Among 14 crystals that contain aluminium, which one has a minimum direct gap of 0.524 eV (within 0.100 eV)? We compute candidates singly with B3LYP in PySCF 2.15.1. The calculations start from structures already relaxed with PBE. For each candidate, the mean atomic mass is already known:

| candidate | structure | mean atomic mass (u) |
|---|---|---|
| Al3As2P | Imm2 | 43.6 |
| Al4SbP3 | Amm2 | 40.3 |
| AlGaBi2 | P-4m2 | 128.7 |
| ScAlN2 | P3m1 | 25.0 |
| AlInSbAs | R3m | 84.6 |
| AlIn3Sb3As | R3m | 101.5 |
| Al4AsP3 | Amm2 | 34.5 |
| AlGa2SbP2 | P3m1 | 58.4 |
| GaAlN2 | P3m1 | 31.2 |
| AlIn3AsP3 | R3m | 67.4 |
| AlGa2AsP2 | P3m1 | 50.5 |
| Al4As3P | P-43m | 45.5 |
| GaAlP2 | P-4m2 | 39.7 |
| Al3GaSb4 | P-43m | 79.7 |

To choose candidates, we use a trend from earlier results: among crystals that contain aluminium, a higher mean atomic mass mostly comes with a smaller minimum direct gap.

Al3As2P comes first. Its minimum direct gap is 3.101 eV. The result exceeds the target. Next comes AlIn3Sb3As, whose mean atomic mass is higher at 101.5 u, and it yields 0.801 eV. We need a higher mean atomic mass and take AlGaBi2, with 128.7 u. It returns 0.483 eV. The result satisfies the target 0.524 eV, so the search ends here. It takes three runs.